For LaLuO3 (P3m1), I look for the pressure at which the maximum zone-centre phonon frequency without LO shift comes to 533.39 cm⁻¹, within 2.00 cm⁻¹, using PBEsol in VASP. The available runs cover 0, 3, 6 and 12 GPa, with nothing in between.

At 0 GPa, the first run comes out at 516.50 cm⁻¹. A value below the target came from the very first run, which used an extreme setting. Only the settings on the opposite side are left, and 3 GPa is tried next, giving 525.34 cm⁻¹.

From the last two runs, a linear estimate gives about 5.7 GPa. The nearest available setting is 6 GPa, and there I get 533.59 cm⁻¹. This meets the target 533.39 cm⁻¹ within the tolerance, so no further runs are needed.

Here are all of those runs in one table, in the order I made them.

```
pressure (GPa)  max. phonon at Γ, no LO shift (cm⁻¹)
0                                             516.50
3                                             525.34
6                                             533.59
```